The question is this. At which pressure does the Fermi velocity of GaSb (P4/mmm) reach 11.433 ×10⁵ m/s, within 0.060 ×10⁵ m/s? We answer it with calculations using revPBE+SOC in GPAW. The atomic positions and cell shapes had already been relaxed with PBEsol. The present calculations start from those structures. Runs can only be made at 0, 1.5, 3 and 6 GPa.

At 0 GPa, the starting point, the value comes out as 10.671 ×10⁵ m/s.

The opening run, at one extreme of the settings, fell short of the target. Because of this, only settings on one side are left. We try 3 GPa next and obtain 11.446 ×10⁵ m/s.

We are now within the tolerance, and the search is complete.

The runs can also be interpolated. This gives about 2.95 GPa as the setting for exactly 11.433 ×10⁵ m/s.